The aim is to find the biaxial strain in the (0001) plane at which the volume per atom of Mo2TeSe3 (P3m1) reaches 21.05 Å³, within 0.04 Å³. Calculations with MACE-MPA-0+D3(BJ) in MACE 0.3.16 are used to answer this. Only the settings -2.25, -1.5, -0.75 and 0 % were available for the runs.

At 0 %, the first calculation gives a value of 21.34 Å³.

At this point the result is too high. It is known that stretching a crystal usually gives it more volume. This points the search toward -0.75 %, where the value is 21.13 Å³.

The last step went in the right direction but not far enough, so the next run is at -2.25 %, further on. It gives 20.69 Å³.

With the target enclosed by the runs at -2.25 % and -0.75 %, the next calculation is placed at -1.5 %, where the result is 20.91 Å³.

Both neighbouring settings, -1.5 % and -0.75 %, miss the tolerance, although the target of 21.05 Å³ lies between their results. The search therefore reports -0.75 % as the closest, with 21.13 Å³. Interpolating linearly between the two results gives an estimate of about -1.02 %.